To identify which of 15 crystals that contain selenium has a formation energy of −0.561 eV/atom, within 0.020 eV/atom, candidates are calculated singly with PBE+D3 in SIESTA.

The candidates and their known mean atomic mass are as follows.

| candidate | mean atomic mass (u) |
|---|---|
| Sb4SeS3I4 (Pm) | 97.5 |
| GaInSe2 (P-6m2) | 85.6 |
| Cd2TeSe (C2) | 107.8 |
| Zn6TeSeS4 (R3) | 60.6 |
| InSe (R3m) | 96.9 |
| Ga8Te3Se3S2 (Pm) | 77.6 |
| InAuTeSe (P3m1) | 129.6 |
| Cd3HgSeS3 (Pm) | 89.1 |
| In8Te3Se3S2 (Pm) | 100.1 |
| Bi2Sb2Te4SeS (Cm) | 128.3 |
| Al8Te3Se3S2 (Pm) | 56.2 |
| BiSbTe2Se (P2_1/m) | 133.0 |
| Cu2HgSiSe4 (I-4) | 84.0 |
| BiSbTe2Se (R3m) | 133.0 |
| Bi2Sb2Te3Se3 (C2/m) | 128.1 |

Earlier results for crystals that contain selenium show that a higher mean atomic mass mostly comes with a higher formation energy. This trend guides the choice of candidates.

1. The search starts with BiSbTe2Se (P2_1/m), which gives −0.267 eV/atom.
2. The result is too high. The next candidate, Sb4SeS3I4, has a lower mean atomic mass (97.5 u) and gives −0.570 eV/atom.

This lies inside the tolerance, which identifies this crystal as the one sought.